## The band gap of crystals of three elements compared with a target value

Which of 12 crystals of three elements has a band gap of 4.2 eV, within 0.2 eV? The band gap is calculated for one candidate at a time, with HSE06@PBE in GPAW 26.7.0. The geometries were taken from an earlier relaxation with PBEsol.

For all candidates, the mean atomic mass is known beforehand. The values are listed below.

<table>
<tr><th>candidate</th><th>mean atomic mass (u)</th></tr>
<tr><td>RbHS (P2_1/m)</td><td>40</td></tr>
<tr><td>ZrHf3O8 (P-4m2)</td><td>63</td></tr>
<tr><td>Li3NbS4 (P-43m)</td><td>30</td></tr>
<tr><td>Si2Ge3Sn (Cm)</td><td>65</td></tr>
<tr><td>Na2BrF (P4/mmm)</td><td>36</td></tr>
<tr><td>BeSiAs2 (I-42d)</td><td>47</td></tr>
<tr><td>GeSnC2 (Cm)</td><td>54</td></tr>
<tr><td>Ga3AlN4 (Cc)</td><td>37</td></tr>
<tr><td>AlBiS3 (R3c)</td><td>66</td></tr>
<tr><td>Ge2SnC3 (Cm)</td><td>50</td></tr>
<tr><td>Na4BrCl3 (Pm-3m)</td><td>35</td></tr>
<tr><td>Zn2SiO4 (I-42d)</td><td>32</td></tr>
</table>

Earlier results for crystals of three elements show that those with a higher mean atomic mass mostly have a smaller band gap. This was used to guide the choice of candidates.

Ge2SnC3 is calculated first. A band gap of 2.2 eV is obtained. A crystal with a lower mean atomic mass is required, as the last value is too low. Na2BrF, whose mean atomic mass is 36 u, yields 6.1 eV. A straight line through the last two results puts the target at a mean atomic mass of about 43 u. Of the remaining candidates, RbHS comes closest with 40 u, and it gives 4.3 eV. The target of 4.2 eV is matched within the tolerance by this crystal, and the search was closed after three runs.